Which of 10 crystals that contain cadmium has an electronic permittivity within 0.100 of 5.972? Candidates are calculated one by one with PBE in the unnamed code. Earlier calculations give the band gap for every candidate, as shown in the following table.

\begin{tabular}{lrr}
\hline
candidate & structure & band gap (eV) \\
\hline
KCdCO3F & P-6m2 & 1.78 \\
Be3CdTe2S2 & R3m & 1.38 \\
CaCdF4 & P4/mmm & 4.09 \\
Mg2ZnCdS4 & Pm & 2.19 \\
Li2CdSiS4 & I-4 & 3.12 \\
Li2CdGeSe4 & I-42m & 1.32 \\
K2CdSiSe4 & I-4 & 1.97 \\
Zn3CdS4 & P3m1 & 1.50 \\
Ga2CdS4 & I-4 & 2.09 \\
CdCO3 & R-3c & 2.64 \\
\hline
\end{tabular}

The candidates are crystals that contain cadmium. For such crystals that contain cadmium, earlier results link a larger band gap with a lower electronic permittivity in most cases. The choice relies on this link. The first calculation, for KCdCO3F, yields an electronic permittivity of 2.797. To bring the value up, Li2CdGeSe4 is calculated next, with a smaller band gap of 1.32 eV. It yields 6.328. Fitting a straight line to the last two points gives a target band gap near 1.37 eV. Be3CdTe2S2, with 1.38 eV, is the nearest candidate left and gives 6.665. For Be3CdTe2S2, the result departs from the rule of thumb and moves away from the target. Factors besides band gap play a role here. The search proceeds. Since the value is above the target, a crystal with a larger band gap is chosen next. This is Zn3CdS4 (1.50 eV), which gives 5.973. This crystal meets the target, which ends the search.